# Finding the shear strain between [110] and [001] that gives BeTe (zinc blende) a chosen minimum direct gap

At which shear strain between [110] and [001] does the minimum direct gap of BeTe (zinc blende) reach 4.2 eV, within 0.1 eV? Calculations with HSE06 in VASP answer this. Only 0, +2.25, +4.5 and +6.75 % are possible as settings for the runs.

The first setting is 0 %, and it gives 4.5 eV. An end setting was tried first, and the value it gave lies above the target. The remaining candidates are therefore all on one side. +4.5 % is next and yields 4.0 eV.

A straight line through the last two points crosses the target at about +2.7 %. Of the available settings, +2.25 % is nearest. It gives 4.2 eV. This is within the tolerance, and the search ends after three runs.